The task is to locate the biaxial strain in the (110) plane for which the magnetocrystalline anisotropy per volume of FeCo (CsCl type) equals -0.17 MJ/m³, with a tolerance of 0.02 MJ/m³. All runs use r2SCAN in the unnamed code. Runs can be carried out at 0, +1.5, +3 and +4.5 %, and at no other settings.

A first calculation is made at 0 % and gives 0.00 MJ/m³. Because the opening run at the extreme end of the range already produced a value above the target, the search could move in one direction only. At +3 % the result was -0.28 MJ/m³.

According to a linear estimate from the last two runs, the target lies at about +1.8 %. A run at the nearest available setting, +1.5 %, gives -0.17 MJ/m³. That value is acceptable, and the search is complete.